This workflow searches for the biaxial strain in the (100) plane that brings the in-plane stress of Ti4CN3 (Cmmm) to 2.8 GPa (tolerance 0.5 GPa). Each run is a SevenNet-l3i5 calculation in SevenNet. The workflow supports runs at the following settings only: -1, -0.5, +0.5 and +1 %.

The first run, at -0.5 %, gives -2.7 GPa. At this point the result is too low. It is known that more stretching needs more tensile stress, so the search moves to +0.5 %, obtaining 2.6 GPa. This meets the target of 2.8 GPa within the tolerance, which concludes the search.